**Selection by Young's modulus among crystals that contain silver**

This entry records a search among 11 crystals that contain silver for one with a Young's modulus of 43.0 GPa, to within 2.0 GPa. Candidates are calculated one after another using MACE-MPA-0 in MACE. The table below lists the volume per atom of the candidates, taken from previous calculations.

\begin{tabular}{lrr}
\hline
candidate & structure & volume per atom (Å³) \\
\hline
Mg2InAgS4 & I-42m & 24.244 \\
Cd2Ag3BiO6 & C2/m & 16.650 \\
CoAgAu2 & Pmm2 & 16.538 \\
LiTa2AgS6 & Cmmm & 20.697 \\
La2TlCdAg4 & P4/mmm & 24.560 \\
Y2ScAg3O6 & C2/m & 16.163 \\
TiAg & CsCl type & 17.777 \\
In4NiAg & I422 & 20.947 \\
Ag2PdSn & Pm & 18.362 \\
Ag4TeSe5 & I4/m & 22.455 \\
Al2Co3Ag3 & Fmmm & 14.286 \\
\hline
\end{tabular}

In earlier work on crystals that contain silver, crystals with a larger volume per atom have mostly shown a lower Young's modulus. The next candidate is chosen with this in mind.

Starting with TiAg, the result was 74.6 GPa.

As the value is too high, the search moved to a larger volume per atom, choosing In4NiAg (20.947 Å³). The calculation gave 44.6 GPa.

The result matches the target of 43.0 GPa, so this is the crystal that was looked for. The search took two runs.